### Finding a match for a specified transverse speed of sound among crystals of two elements

The goal was to identify which of 12 crystals of two elements has a transverse speed of sound of 3.3 km/s to within 0.1 km/s. For this purpose, the transverse speed of sound was calculated with MACE-MPA-0 in MACE, one candidate after another. Earlier calculations provide the mean nearest-neighbour distance for each candidate, and these values are collected in the following table.

| candidate | structure | mean nearest-neighbour distance (Å) |
|---|---|---|
| CoPt | P4/mmm | 2.665 |
| W2Mo5 | C2/m | 2.733 |
| Ga2Ge | I4/mcm | 2.716 |
| SiO2 | rutile | 1.779 |
| ScBi | rock salt | 3.011 |
| NiSi2 | fluorite | 2.359 |
| Co7Si4 | P-6m2 | 2.295 |
| Ni3Sn | Cu3Au type | 2.632 |
| ZrC | zinc blende | 2.197 |
| TaW2 | I4/mmm | 2.769 |
| Al3Ni | Cu3Au type | 2.691 |
| BaH2 | Pnma | 2.659 |

Since earlier results for crystals of two elements show that a lower transverse speed of sound is mostly found where the mean nearest-neighbour distance is larger, the search was directed accordingly. The search started with BaH2, whose transverse speed of sound comes out as 2.0 km/s. This is below the target, so we turned to a crystal with a smaller mean nearest-neighbour distance, namely NiSi2 (2.359 Å), which gives 3.3 km/s. With agreement within the tolerance, this crystal is the one sought, found after two runs.